**Finding the share of Cu replaced by Ag that gives Co3Cu3Sn2 (Pmm2) a chosen volume per atom**

The volume per atom of Co3Cu3Sn2 (Pmm2) is to be brought to 15.4 Å³, within 0.1 Å³, by a suitable choice of share of Cu replaced by Ag. The calculations use PBEsol in VASP 6.6.1. For this question the available settings are 0, 33.3, 66.7 and 100 %. No other values can be computed.

The first run, at 0 %, gives 12.9 Å³. The first run used a setting at one end of the available range, and its result was too low. Only settings on one side of it remain, so the next run uses 33.3 %, which gives 13.7 Å³. The value moved toward the target without reaching it. Going further, to 66.7 %, gives 14.5 Å³. That step was in the right direction but too small, and the next run is at 100 %. It yields 15.4 Å³. This is within the tolerance of the target, so the search ends after four runs.